Suppose we want the volume per atom of Bi4AsBrO4 (C2/m) to be 20.365 Å³, give or take 0.040 Å³. What biaxial strain in the (001) plane is needed? Calculations with SevenNet-l3i5, using SevenNet 0.13.0, will tell us. Each calculation has to use one of the settings listed here: -3, -2, -1 and 0 %.

The first run, at -3 %, gives 19.521 Å³.

At the moment the value is too low. It helps to recall that stretching a crystal usually gives it more volume. Following this, we choose -2 %, and the result is 19.788 Å³.

The last two runs define a straight line, which crosses the target near +0.2 %. The closest setting on offer is 0 %. It gives 20.347 Å³.

This is within the tolerance, so the search ends here.

For reference, here are all of the runs from this example, in the order we made them.

| strain (%) | volume per atom (Å³) |
|---|---|
| -3 | 19.521 |
| -2 | 19.788 |
| 0 | 20.347 |